## Searching among films that contain bismuth for a given minimum direct gap

Calculations with PBEsol in GPAW are used to find which of 12 films that contain bismuth has a minimum direct gap of 1.123 eV, within 0.070 eV. They are made for one candidate at a time.

We begin from the mean nearest-neighbour distance of the candidates, available from earlier calculations and listed below.

| candidate | crystal structure | film | mean nearest-neighbour distance (Å) |
|---|---|---|---|
| NbVBi2O8(100) | I-4m2 | 11.1 Å | 1.8630 |
| InBiS3(010) | P2_1/m | 3.9 Å | 2.4845 |
| TaBiO4(110) | I4_1/amd | 10.5 Å | 1.9218 |
| AlGaBi2(11-20) | P3m1 | 8.9 Å | 2.7208 |
| NaBiS2(11-20) | R-3m | 4.0 Å | 2.5690 |
| ZnBi(001) | Pbca | 4.1 Å | 2.5947 |
| Al3BiAs2(100) | I-4m2 | 4.2 Å | 2.4596 |
| TlBiCl4(010) | Cmmm | 10.1 Å | 2.7710 |
| NaBiTe2(11-20) | R3m | 7.9 Å | 2.8772 |
| BiSbTe2Se(010) | Cm | 6.4 Å | 2.7644 |
| TaBiTe4(100) | Pmn2_1 | 3.9 Å | 2.6679 |
| Bi2SO2(100) | I4/mmm | 3.8 Å | 2.2461 |

In earlier results for films that contain bismuth, the crystals whose mean nearest-neighbour distance is larger mostly have a minimum direct gap that is smaller. This trend guides the choice.

For NaBiTe2(11-20), the first candidate, the calculation gives a minimum direct gap of 0.987 eV. The result lies below the target. We therefore turn to a crystal with a smaller mean nearest-neighbour distance, namely BiSbTe2Se(010) (2.7644 Å), and obtain 0.187 eV. Contrary to the rule of thumb, BiSbTe2Se(010) lies further from the target. Evidently the mean nearest-neighbour distance is not the whole story, and we continue. To bring the value up, we move to a smaller mean nearest-neighbour distance and take Al3BiAs2(100), at 2.4596 Å. The calculation gives 1.090 eV. With this, the crystal that matches the target of 1.123 eV has been found.